# Screening films with (010) faces that contain silicon for a target surface energy

Worked exercise: from a list of 15 films with (010) faces that contain silicon, identify one with a surface energy of 1.665 J/m², give or take 0.050 J/m². The calculations use PBE in CP2K and are done one by one.

The table below gives the mean nearest-neighbour distance of each candidate, taken from earlier calculations.

```
candidate     crystal structure    film  mean nearest-neighbour distance (Å)
W2Si3Ge(010)               Amm2   4.6 Å                                 2.58
ZrTiSi2(010)             P2_1/m   3.7 Å                                 2.54
HfTiSi2(010)             Pmn2_1  13.3 Å                                 2.51
SrSiN2(010)              P2_1/c   3.6 Å                                 1.86
TiSi2(010)                 Immm   5.1 Å                                 2.59
NiPdSi2(010)             P2_1/m   3.4 Å                                 2.23
RhSi(010)                P2_1/c   4.6 Å                                 2.39
ZrPtSi2(010)             Pmn2_1  11.5 Å                                 2.52
NbWSi4(010)              P2_1/m   6.9 Å                                 2.58
CoNiSi2(010)             Pmc2_1  11.7 Å                                 2.26
TiIrSi2(010)             P2_1/m   4.0 Å                                 2.51
HfSi(010)                  Pnma   5.6 Å                                 2.54
NiPtSi2(010)             Pmn2_1  10.7 Å                                 2.35
SnSiO4(010)                Cmmm  12.9 Å                                 1.87
Ni2SiGe(010)             Pmn2_1  16.0 Å                                 2.33
```

Previous results for films with (010) faces that contain silicon suggest that a larger mean nearest-neighbour distance generally accompanies a higher surface energy. The choice of candidate is guided by this.

Starting with ZrTiSi2(010), the calculation gives 1.858 J/m². Too high, so a smaller mean nearest-neighbour distance is wanted. We take HfTiSi2(010) (2.51 Å), which yields 2.616 J/m². Contrary to the rule of thumb, HfTiSi2(010) takes us further from the target. Clearly the mean nearest-neighbour distance does not settle the matter alone, and we continue. Since the value is too high, we choose SnSiO4(010), with a smaller mean nearest-neighbour distance of 1.87 Å, and obtain 1.076 J/m². To bring the value up, we move to NiPdSi2(010), whose mean nearest-neighbour distance of 2.23 Å is larger. Its result is 1.477 J/m². A straight line through the last two results puts the target at a mean nearest-neighbour distance of about 2.40 Å. Of the candidates left, RhSi(010) (2.39 Å) comes nearest, and it gives 1.685 J/m². That matches the target of 1.665 J/m², so this crystal is the one sought.